# Strain along [001] under uniaxial stress as a means to set the minimum direct gap of LuF3 (ReO3 type)

The aim here is to find the strain along [001] under uniaxial stress that gives LuF3 (ReO3 type) a minimum direct gap of 6.37 eV, within 0.01 eV. All runs use AM05, in ABINIT. The structures used here come from an earlier relaxation with PBEsol. The available runs are limited to -1.2, 0, +1.2 and +2.4 %.

The first setting is 0 %. It gives 6.43 eV.

This lies above the target. To find the direction, a second run is made at +1.2 %. The result is 6.46 eV.

This step went in the wrong direction. A run on the other side, at -1.2 %, gives 6.37 eV.

The target is met at -1.2 %, with 6.37 eV. In total, three runs were made.